Finding the pressure that gives RuBiO3 (P4mm) the wanted density

At what pressure does the density of RuBiO3 (P4mm) come to 9.97 g/cm³, within 0.05 g/cm³? This is settled by calculations with SIESTA 5.4.2 using LDA. Only the settings 0, 5, 10 and 20 GPa are accessible to the calculations, which restricts the comparison to these points.

The opening run is made at 0 GPa and returns 9.67 g/cm³.

The result so far was too low, and since pressure raises the density, the next run used 5 GPa, which gave 9.94 g/cm³.

The result is therefore close enough to the target, and the search concluded after two runs.